### Finding the strain along [001] under uniaxial stress that gives Zn2GeSnO6 (C2/m) a target volume per atom

At which strain along [001] under uniaxial stress does the volume per atom of Zn2GeSnO6 (C2/m) come to 11.575 Å³, within 0.020 Å³? To answer this, rigid-ion Morse calculations are run in LAMMPS 22 Jul 2025 at several settings. The set of settings for which runs can be carried out is fixed to -2, -1, 0, +1 and +2 %.

Starting at 0 %, the calculation returns 11.495 Å³.

So far the value is too low. It is known that stretching a crystal usually gives it more volume, and this points to +1 % as the next setting. The run there returns 11.573 Å³.

With this result inside the tolerance, the workflow stops, having used two runs in total.